Search over strain along [1-100] under uniaxial stress for a prescribed volume per atom of Na3Sb (P6_3/mmc)

Target: volume per atom of Na3Sb (P6_3/mmc) equal to 30.276 Å³, tolerance 0.030 Å³. Variable: strain along [1-100] under uniaxial stress. Method: PET-OMat-S. Program: UPET. Runs are available only at the following settings: 0, +1, +2 and +3 %.

At 0 %, the calculated value is 29.922 Å³. The current result is too low. It is known that stretching a crystal usually gives it more volume. Accordingly, +1 % is chosen next. Result: 30.095 Å³. From a linear estimate the target lies at about +2.0 %. At +2 %, the nearest available setting, the value is 30.265 Å³. This is within the tolerance, and the search ends.

All runs described above are listed below in order of execution.

```
strain (%)	volume per atom (Å³)
0	29.922
1	30.095
2	30.265
```